Finding the uniaxial strain along z that gives Ge (diamond) a target volume per atom

Here we search for the uniaxial strain along z that brings the volume per atom of Ge (diamond) to 22.20 Å³ within 0.05 Å³, using PBEsol in the unnamed code. The available settings are -3, -2.5, -2, -1.5, -0.5, 0, +0.5, +1, +1.5, +2.5 and +3 %, and no others can be used for a run.

The first run, at +0.5 %, gives 22.97 Å³.

The value so far is too high. Since stretching a crystal usually gives it more volume, the next run uses -2 %, which gives 22.40 Å³.

From the last two runs, a straight line suggests -2.88 %. We take the nearest available setting, -3 %, and obtain 22.17 Å³.

That is within the tolerance, and the search ends here.